# Finding the biaxial strain in the (001) plane at which MgZnO2 (P4/mmm) reaches a chosen minimum direct gap

Problem: at which biaxial strain in the (001) plane does the minimum direct gap of MgZnO2 (P4/mmm) reach 3.88 eV, within 0.02 eV? We answer this with HSE06@PBE calculations in GPAW 26.7.0. The crystal structures used here had previously been relaxed with PBE. Calculations are available only at the following settings: 0, +1, +2 and +3 %.

To start, we try 0 %, which gives 4.22 eV. Here the first result is too high, and it came from an extreme setting. That leaves settings on one side only. Taking +2 % next, we obtain 4.00 eV. The linear estimate from the last two runs is about +3.1 %. Taking the nearest setting, +3 %, we find 3.89 eV. Since this result is within the tolerance of the target, no further run is needed.